Finding the pressure that gives CoNi4Cu2Pt (P3m1) a chosen lattice parameter a

The aim is a lattice parameter a of 2.508 Å for CoNi4Cu2Pt (P3m1), within 0.002 Å, and the setting to vary is the pressure. Each run is an EAM calculation in LAMMPS. Keep in mind that the only settings I am able to compute are 0, 2.5, 5 and 7.5 GPa.

At 0 GPa I obtain 2.539 Å. I have a value that is too high. Because pressure usually shortens the lattice parameters, the next setting to try is 5 GPa, and it yields 2.517 Å. A straight line through the last two runs reaches the target at about 7.0 GPa. The nearest setting available is 7.5 GPa, which gives 2.507 Å. That is within the tolerance, so I stop here.